For Sb (R-3m), I determine with PET-MAD-S 1.6 calculations in UPET the pressure at which the density comes to 6.742 g/cm³ within 0.020 g/cm³. Only the settings 0, 0.5, 1 and 2 GPa could be computed, so the answer has to be chosen from among them.

A first calculation at 0.5 GPa results in 6.480 g/cm³. At this point my result was too low. It is known that pressure raises the density, so the next setting I chose was 1 GPa, and it yielded 6.572 g/cm³. The last two runs, joined by a straight line, put the target at roughly 1.92 GPa. At 2 GPa, the nearest available setting, I find 6.745 g/cm³. This is close enough to 6.742 g/cm³ to meet the tolerance, and I stopped there.

The following table collects these runs in the order I made them.

```
pressure (GPa)	density (g/cm³)
0.5	6.480
1	6.572
2	6.745
```